This search concerns Mo2TeS3 (single layer). We want its mean nearest-neighbour distance to come to 2.483 Å, within 0.002 Å, by choosing the biaxial strain in its plane. Each setting is calculated with SevenNet-0 in SevenNet. The runs are limited to -3, -1.5, 0, +1.5 and +3 %.

We begin with 0 %. This gives 2.464 Å. The result so far is too low. We know that stretching a crystal usually moves its atoms apart. So the next run uses +1.5 %. It gives 2.473 Å. Draw a straight line through the last two results. It meets the target near +3.2 %. The closest setting we can use is +3 %, which gives 2.482 Å. This result matches 2.483 Å within the tolerance. So the search is complete.